Search over biaxial strain in the (001) plane for a target density in HfTi5N6 (P2/m)

This report covers a search for the biaxial strain in the (001) plane that gives HfTi5N6 (P2/m) a density of 7.23 g/cm³ within 0.02 g/cm³, based on PBEsol calculations in VASP 6.6.1. No settings other than -3.6, -2.4, -1.2 and 0 % can be run.

A first run at −2.4 % gives a value of 7.39 g/cm³. The result so far is too high, and stretching a crystal usually lowers its density. On that basis the search continues with −1.2 %, which returns 7.28 g/cm³.

The value moved toward the target without reaching it. A run further on, at 0 %, yields 7.17 g/cm³. The search stops here without a result inside the tolerance. The target, 7.23 g/cm³, falls between the values from the neighbouring settings −1.2 % and 0 %. Setting −1.2 % gives the closest value, 7.28 g/cm³. By linear interpolation, the target would be reached at about −0.7 %.